The aim is a shear modulus of 92.1 GPa (within 4.0 GPa) among 10 crystals that contain tantalum. PET-OMat-S calculations in UPET treat one candidate at a time. As a starting point, the table below gives the mean nearest-neighbour distance of each candidate from earlier calculations.

```
candidate,structure,mean nearest-neighbour distance (Å)
HfTa3C4,C2/m,2.245
TaW2MoP4,Amm2,2.477
HfTaWC3,I4mm,2.215
TaWMo2N4,Amm2,2.193
Ta4AsP3,C2,2.540
Ta2W3CN4,Amm2,2.207
Ta2W3Mo,Cmm2,2.751
LiYTa,P6_3/mmc,2.818
TaNb3C4,Cmmm,2.240
TaAlCoPt,P4mm,2.558
```

Within crystals that contain tantalum, previous results link a larger mean nearest-neighbour distance mostly to a lower shear modulus. The next candidate is chosen with this in mind.

For Ta4AsP3, the first candidate, the calculated shear modulus is 109.8 GPa.

A larger mean nearest-neighbour distance is needed, and TaAlCoPt (2.558 Å) is calculated next, returning 100.2 GPa.

Since the value is too high, Ta2W3Mo is tried next, having a larger mean nearest-neighbour distance of 2.751 Å. It yields 93.3 GPa.

With this, the crystal sought is found after three runs.